## Screening films that contain niobium for a given surface energy

Which of 13 films that contain niobium has a surface energy of 0.4 J/m², within 0.1 J/m²? To answer this, the surface energy is computed with LDA, using Quantum ESPRESSO, for one candidate at a time.

Values of the mean nearest-neighbour distance for the candidates are known from earlier calculations and are collected below.

| candidate | crystal structure | film | mean nearest-neighbour distance (Å) |
|---|---|---|---|
| NbBO4(110) | I4_1/amd | 8.7 Å | 1.5551 |
| Ti3NbN4(11-20) | R-3m | 4.5 Å | 2.0357 |
| TaNbN2(11-20) | P-6m2 | 8.8 Å | 2.1267 |
| TaNbC2(11-20) | R-3m | 9.4 Å | 2.1425 |
| Nb2W3Mo2(001) | C2/m | 14.0 Å | 2.6371 |
| Nb2N(11-20) | P-31m | 5.2 Å | 2.0598 |
| NbP(110) | I4_1md | 5.8 Å | 2.4409 |
| NbSiC2(10-10) | P6_3mc | 8.3 Å | 1.9095 |
| Ta2Nb2BC(10-10) | P-3m1 | 10.8 Å | 2.1675 |
| NbN(10-10) | NiAs type | 10.2 Å | 2.1389 |
| LiNbO3(0001) | R-3 | 9.2 Å | 1.9040 |
| ScNbCo2Sb2(11-20) | R3m | 4.2 Å | 2.3295 |
| NbMo5(010) | Cmmm | 13.3 Å | 2.6621 |

The choice is guided by earlier results for films that contain niobium, in which a larger mean nearest-neighbour distance was mostly accompanied by a higher surface energy. Starting with NbMo5(010), the search obtains a surface energy of 3.3 J/m². Since the result is above the target, a crystal with a smaller mean nearest-neighbour distance is chosen next. This is LiNbO3(0001), whose mean nearest-neighbour distance is 1.9040 Å, and its result is 0.4 J/m². Since this result is within the tolerance of the target value, the search among the candidates is complete.